Picking one of the point defects in crystals that contain tin by its change in volume per atom

The task is to find, among 9 point defects in crystals that contain tin, a crystal whose change in volume per atom is -1.3 % to within 0.2 %. Each candidate is calculated in turn with PBE+D3(BJ), using VASP.

The following table shows the distance to the site's neighbours for each candidate, as obtained in earlier calculations.

```json
[
  {"candidate": "ZrSnSe2S2", "crystal structure": "P3m1", "defect": "25% As", "mean distance to neighbours (Å)": 2.8105},
  {"candidate": "NbSnSe2S2", "crystal structure": "P3m1", "defect": "Bi-doped, cell of 24 atoms", "mean distance to neighbours (Å)": 2.9719},
  {"candidate": "TiSnSeS3", "crystal structure": "P3m1", "defect": "V-doped, cell of 24 atoms", "mean distance to neighbours (Å)": 2.4762},
  {"candidate": "PtSnSe2S2", "crystal structure": "P2/m", "defect": "Rh-doped, cell of 24 atoms", "mean distance to neighbours (Å)": 2.4553},
  {"candidate": "TiSn3Se4S4", "crystal structure": "P3m1", "defect": "Sb-doped, cell of 36 atoms", "mean distance to neighbours (Å)": 2.7212},
  {"candidate": "TiSnS4", "crystal structure": "P-3m1", "defect": "P-doped, −0.8% biaxial strain in the (0001) plane, cell of 24 atoms", "mean distance to neighbours (Å)": 2.4620},
  {"candidate": "Ti2Sn2Te3S5", "crystal structure": "Pm", "defect": "20% Cl", "mean distance to neighbours (Å)": 2.7666},
  {"candidate": "Sn5Se9S", "crystal structure": "P3m1", "defect": "Sb-doped, cell of 45 atoms", "mean distance to neighbours (Å)": 2.9530},
  {"candidate": "ZrSnS4", "crystal structure": "P-3m1", "defect": "As-doped, cell of 36 atoms", "mean distance to neighbours (Å)": 2.7281}
]
```

We can guide the search with a trend seen in earlier results for point defects in crystals that contain tin: where the distance to the site's neighbours is larger, the change in volume per atom is mostly larger as well. Our first choice is Sb-doped TiSn3Se4S4. Its change in volume per atom is 0.0 %. The result lies above the target. Following the rule of thumb, we pick a crystal whose distance to the site's neighbours is smaller, namely V-doped TiSnSeS3 (2.4762 Å), and obtain -0.9 %. Because the value is above the target, we look for a smaller distance to the site's neighbours and take Rh-doped PtSnSe2S2 (2.4553 Å). Its result is -2.8 %. That falls short of the target, so we move to P-doped TiSnS4, which has a larger distance to the site's neighbours of 2.4620 Å. The calculation gives -2.3 %. The results collected so far, read together with the rule behind the search, place the distance to the site's neighbours of the wanted crystal between 2.4620 Å and 2.4762 Å. Since no candidate that remains untried has a distance to the site's neighbours in that interval, the search stops here. The nearest value came from V-doped TiSnSeS3, which gave -0.9 %.